This page tracks a search through 14 crystals of space group P-43m for an elastic constant C44 of 341.9 GPa within 10.0 GPa, with each candidate calculated separately in tblite at the GFN1-xTB level.

We start from the volume per atom of each candidate, which earlier calculations provide, as shown in the following table.

```
candidate  volume per atom (Å³)
Ge7Sn                      25.2
Ag3AuCl4                   27.7
NaAg3Cl4                   26.8
B4SbP3                     13.1
TaSi3Ge4                   22.9
GeC7                        7.1
B4PN3                       7.4
Ge7C                       21.3
GaB3P4                     14.6
SiC7                        7.0
Ti3SiC4                    11.6
In4AsN3                    19.4
Si3Ge5                     23.4
Al4SbP3                    22.1
```

Since earlier results for crystals of space group P-43m show that those with a larger volume per atom mostly have a lower elastic constant C44, we let the volume per atom guide which candidate comes next.

1. Starting with Ti3SiC4, the elastic constant C44 is 48.7 GPa.
2. Below target. The next choice is SiC7, with a smaller volume per atom of 7.0 Å³. Its result is 341.4 GPa.

This crystal meets the tolerance, and the search closes after two runs.